Selecting from crystals that contain rhodium by maximum zone-centre phonon frequency without LO shift

The task is to find, among 16 crystals that contain rhodium, a crystal whose maximum zone-centre phonon frequency without LO shift is 192 cm⁻¹ to within 9 cm⁻¹. Candidates are computed one by one with LDA in SIESTA 5.4.2. We already have the mean atomic mass for all candidates. These values are listed here.

```
candidate            mean atomic mass (u)
AlRh (CsCl type)                    64.95
SrRhAs (P6_3/mmc)                   88.48
RhW (P4/mmm)                       143.38
SrRh2 (cubic Laves)                 97.81
In3Rh2 (P-3m1)                     110.06
TaCo2Rh (P4/mmm)                   100.43
PtRh3 (Cu3Au type)                 125.95
Al2CuRh (Heusler)                   55.10
LiRh (WC type)                      54.92
RhSi (P2_13)                        65.50
Al2CoRh (Heusler)                   53.95
Al4CoRh (P4/mmm)                    44.96
Al2RhIr (P4/mmm)                    87.27
Co2RhRu (P3m1)                      80.46
Al4NiRhMo2 (R-3m)                   57.68
LiSc2Rh (Heusler)                   49.94
```

In earlier results for crystals that contain rhodium, candidates with a higher mean atomic mass have mostly had a lower maximum zone-centre phonon frequency without LO shift, which points the search in a useful direction. The search begins with In3Rh2, which gives 212 cm⁻¹. The result lies above the target. We therefore move to PtRh3, with a higher mean atomic mass of 125.95 u, and obtain 247 cm⁻¹. This is a step in the wrong direction: PtRh3 departs from the target despite the rule of thumb. So the mean atomic mass does not decide everything, and we carry on. To bring the value down, we pick RhW, whose mean atomic mass of 143.38 u is higher. This yields 190 cm⁻¹. That matches 192 cm⁻¹ within the tolerance, so this crystal is the one sought, found after three runs.